## Tuning the change in volume per atom of Cu2SeS (P-6m2) through the pressure

The question addressed by these SevenNet-0 calculations in SevenNet 0.13.0 is at which pressure the change in volume per atom of Cu2SeS (P-6m2) equals -11.6 %, within a tolerance of 0.4 %. Only the settings 3, 6, 9 and 12 GPa were available for the runs.

A first calculation at 6 GPa returns -6.8 %. This is too high, and a single run does not show which direction to go, so a second run is made at 12 GPa. It gives -11.6 %. This meets the target of -11.6 % within the tolerance, so the search stops after two runs.